This record follows a search for the biaxial strain in the (001) plane that brings the minimum direct gap of W2Se3S (P2/m) to 1.11 eV, within 0.01 eV. All runs used PBE+D3(BJ) in VASP 6.6.1. Calculations are available only at the following settings: -1, 0, +1 and +2 %.

We start at −1 %, which gives 1.07 eV. The first run was made at an extreme setting, and the result was below the target. Only one side of the range is left to try. With +1 % the value is 1.20 eV. Drawing a straight line through the last two results, we expect the target at about −0.4 %. The run at 0 %, the nearest setting we can use, gives 1.14 eV. For the settings available, 1.11 eV cannot be hit. It lies between the results of the neighbouring settings −1 % and 0 %, and neither is within the tolerance. The nearest result is 1.14 eV, from 0 %. Drawing a straight line between the two gives about −0.4 % for the target.

The following table gathers the runs discussed above and keeps the order in which they were made.

<table>
<tr><th>strain (%)</th><th>minimum direct gap (eV)</th></tr>
<tr><td>−1</td><td>1.07</td></tr>
<tr><td>1</td><td>1.20</td></tr>
<tr><td>0</td><td>1.14</td></tr>
</table>